This section reports on a search for the strain along [11-20] under uniaxial stress at which Bi2Te2Se (R-3m) attains a density of 7.215 g/cm³, with a tolerance of 0.004 g/cm³. All runs use rVV10 in VASP 6.6.1. Calculations can be carried out only at the following settings: 0, +1.5, +3 and +4.5 %.

The initial run was made at 0 % and produced 7.302 g/cm³. Because stretching a crystal usually lowers its density, a value that is too high indicates which side of the range to pursue. The run at +3 % was chosen on that basis and yields 7.242 g/cm³. A straight line through the last two runs reaches the target at about +4.4 %. The nearest available setting is +4.5 %, which gave 7.214 g/cm³. At +4.5 %, the result of 7.214 g/cm³ lies within the tolerance, and the search was concluded after three runs.